**NiPd2PtGe4 (Pm): determination of the biaxial strain in the (001) plane required for a specified volume per atom**

This memo sets out a search for the biaxial strain in the (001) plane giving NiPd2PtGe4 (Pm) a volume per atom of 15.25 Å³ within 0.04 Å³, using AM05 calculations in SIESTA. Calculations can only be run at the following settings: -4.5, -3, -1.5 and 0 %.

We began at 0 %, which gives 15.35 Å³.

Because stretching a crystal usually gives it more volume, a value that is too high points towards -3 %. That setting is run next and yields 14.99 Å³.

A straight line through the last two runs reaches the target at about -0.8 %. The nearest available setting is -1.5 %, which gives 15.17 Å³.

The target of 15.25 Å³ falls between the results for the neighbouring settings -1.5 % and 0 %. Neither is within tolerance, so the search closes with no setting found. The best available is -1.5 % at 15.17 Å³, and a straight-line estimate puts the target near -0.8 %.